Using the biaxial strain in the (0001) plane to bring the volume per atom of Zn4CdSe3S2 (R3m) to a wanted value

For Zn4CdSe3S2 (R3m), we look for the biaxial strain in the (0001) plane at which the volume per atom comes to 23.274 Å³, allowing a deviation of 0.070 Å³. Each run uses Stillinger-Weber in LAMMPS 22 Jul 2025. Calculations are available only at the following settings: -2.4, -1.2, 0, +1.2 and +2.4 %.

The first run, at 0 %, gives 22.622 Å³. Recall that stretching a crystal usually gives it more volume. The value so far being too low, the next run takes +2.4 %, and the result is 23.312 Å³. The search ends at +2.4 % with 23.312 Å³, after two runs. An interpolated estimate for exactly 23.274 Å³ is about +2.27 %.